The share of V replaced by Ti is sought at which VO2 (C2/m) has a volume per atom of 11.40 Å³, within 0.04 Å³, using calculations with PBE in the unnamed code. Calculations are available only at 0, 25, 50, 75 and 100 %.

The first run, at 100 %, gives 12.16 Å³. The first run, at the extreme end of the available settings, gives a value above the target, so only the settings on one side remain. The next is 75 %, which gives 12.01 Å³. Since the last step fell short in the right direction, the next run goes on to 50 % and gives 11.84 Å³. The target lies further on, and the run at 0 % yields 11.42 Å³. This is close enough to the target, and four runs suffice.